## Setting the volume per atom of FeS2 (Pnnm) by strain along [001] under uniaxial stress

At which strain along [001] under uniaxial stress does the volume per atom of FeS2 (Pnnm) reach 12.922 Å³, within 0.020 Å³? Calculations with PBEsol in VASP 6.6.1 are used to find out. The available settings are limited to -1.5, 0, +1.5 and +3 %.

The first run, at +1.5 %, gives 13.118 Å³. The value so far is too high. Since stretching a crystal usually gives it more volume, the next run uses 0 %, which gives 13.012 Å³. A straight line through the last two runs reaches the target at about -1.3 %. The nearest available setting is -1.5 %, which gives 12.912 Å³. This result is within tolerance, and the search is done.